At which pressure does the effective hole mass of Y3TaO7 (Cmcm) come to 1.87 mₑ, within 0.01 mₑ? This is answered with PBEsol in VASP. Values can be obtained at 0, 4, 8 and 16 GPa, but not in between.

A first run is made at 0 GPa. The result is 1.73 mₑ. Too low a result at the end of the range leaves only one direction open. The first run gave such a result. The next run therefore uses 4 GPa. It yields 1.76 mₑ. A straight line through the last two runs reaches the target at about 18.7 GPa. The nearest setting available is 16 GPa. It gives 1.87 mₑ. This meets the target of 1.87 mₑ within the tolerance. The search is complete.